# Looking through films with (010) faces that contain oxygen for the required ionisation energy

My aim is a crystal among 10 films with (010) faces that contain oxygen with an ionisation energy of 5.2 eV, give or take 0.1 eV. I run r2SCAN+rVV10 calculations in the unnamed plane-wave code for one candidate after another. Here are the known values of the band gap for the candidates, taken from earlier calculations.

```
candidate        crystal structure    film  band gap (eV)
TaGaO4(010)                   P2/c  16.7 Å          3.840
Sr2FeO3(010)                  Immm   7.6 Å          0.447
NbAlO4(010)                   Pbcn   5.6 Å          4.345
Mg2ZnO3(010)                  Immm   8.6 Å          3.097
LaTaO4(010)                   P2/c  17.0 Å          4.378
Nb2O5(010)                    Pmmn   6.4 Å          2.312
MgZnO2(010)                 Pmc2_1  22.4 Å          2.089
ScIn2Cu3O6(010)               C2/m   4.9 Å          0.892
SiGeN2O(010)                    Cm   6.0 Å          2.429
HfO2(010)                     Pnma   4.9 Å          5.104
```

Earlier results for films with (010) faces that contain oxygen indicate that the ionisation energy tends to be higher when the band gap is larger, so I chose candidates with this in mind.

First I calculated Nb2O5(010), and the ionisation energy is 6.1 eV.

Since the result is too high, I moved to MgZnO2(010), whose band gap is smaller at 2.089 eV. The result is 5.2 eV.

This crystal is the one that matches the target of 5.2 eV, so the search is complete.